Calculations with PBE in CP2K 2026.2 were used to find the biaxial strain in the (0001) plane that brought the density of Ge (P6_3/mmc) to 5.43 g/cm³, within 0.02 g/cm³. Settings available for the runs: -4.5, -3, -1.5 and 0 %. Nothing in between could be run.

A first calculation at 0 % gave 5.03 g/cm³. Since the value was too low and stretching a crystal usually lowers its density, the setting was moved to -1.5 %. That run gave 5.15 g/cm³. A straight line through the last two runs reached the target at about -5.0 %. The nearest available setting was -4.5 %, which gave 5.42 g/cm³. The search ended here, since the result was inside the tolerance. Total: three runs.